# Volume per atom across a set of crystals of four elements

Which of 13 crystals of four elements has a volume per atom of 24.9 Å³, within 0.5 Å³? The volume per atom is calculated with MACE-MPA-0 in MACE, one candidate at a time.

The mean atomic mass of each candidate is already known and is listed below.

| candidate | mean atomic mass (u) |
|---|---|
| La2CoCuSb4 (P-4m2) | 111 |
| HfTiZn2O6 (C2/m) | 45 |
| BaRu2PbO6 (I-42m) | 64 |
| AlInB4N6 (Cm) | 22 |
| BaBiAsO6 (P312) | 57 |
| NaLi4Ag3S4 (P-43m) | 42 |
| RuPbSO2 (P4/mmm) | 74 |
| TaW2Si4Ge2 (Cm) | 90 |
| La2ScInO6 (P2_1/c) | 53 |
| Al2Ga4As5N (P3m1) | 60 |
| La3GdPt4Bi4 (P-43m) | 183 |
| SrZrGa2Ag2 (Imm2) | 89 |
| RbMg4ScAs4 (P2/m) | 53 |

The choice is guided by earlier results for crystals of four elements, in which a higher mean atomic mass mostly coincides with a larger volume per atom.

1. The search begins with RbMg4ScAs4. Its volume per atom is 24.2 Å³.
2. The value is too low, so we turn to BaBiAsO6, whose mean atomic mass is higher at 57 u. Its result is 16.2 Å³.
3. BaBiAsO6 does not follow the expected trend: its result moved away from the target. Other factors besides the mean atomic mass matter, and further candidates are calculated. Being below the target, this calls for a higher mean atomic mass. La2CoCuSb4, at 111 u, gives 25.0 Å³.

This crystal meets the target of 24.9 Å³ within the tolerance, and the search stops.